### The biaxial strain in the (0001) plane that brings HgCdSe2 (R3m) to the wanted density

The question is at which biaxial strain in the (0001) plane the density of HgCdSe2 (R3m) reaches 7.022 g/cm³, within 0.010 g/cm³. I answer it with PET-OMAD-S calculations in UPET. The available runs cover -3, -2, -1 and 0 %, with nothing in between.

My first run is at 0 %. It gives 6.869 g/cm³. So far the value comes out too low. I choose -2 % next because stretching a crystal usually lowers its density, and it gives 7.017 g/cm³. This meets the target 7.022 g/cm³ within the tolerance, so no further runs are needed.